Which of 9 films with (010) faces has an ionisation energy of 5.03 eV, within 0.05 eV? Candidates are calculated one by one with LDA in CP2K. Before these calculations, all structures had been relaxed with PBEsol. Earlier calculations give the band gap of each candidate:

```
candidate,crystal structure,film,band gap (eV)
Al2Ga3Sb4As(010),Cm,8.6 Å,0.696
Pb5Te2Se2S(010),R3m,4.4 Å,1.299
Cd3HgTe4(010),Cm,4.6 Å,2.211
Zn4SeS3(010),Cm,5.8 Å,2.591
Mg4ZnO5(010),Immm,4.2 Å,2.563
Al4Sb3As(010),Cm,4.3 Å,1.513
Ti2N2O(010),Cmc2_1,6.0 Å,2.145
Sc3AlN4(010),C2/m,4.6 Å,0.296
TiGeO4(010),Cmmm,6.4 Å,1.627
```

In earlier results on films with (010) faces, band gaps and ionisation energies mostly rise together: a larger band gap, a higher ionisation energy. That guides the choice. First up: TiGeO4(010). Result: 8.18 eV. Above target, so Sc3AlN4(010) is chosen for its smaller band gap of 0.296 eV. It yields 3.89 eV. Joining the last two results by a straight line points to a band gap of roughly 0.650 eV. Al2Ga3Sb4As(010) lies nearest with 0.696 eV and yields 4.88 eV. Too low. A crystal with a larger band gap comes next: Pb5Te2Se2S(010), at 1.299 eV. It gives 5.05 eV. That matches 5.03 eV within the tolerance, so this is the crystal.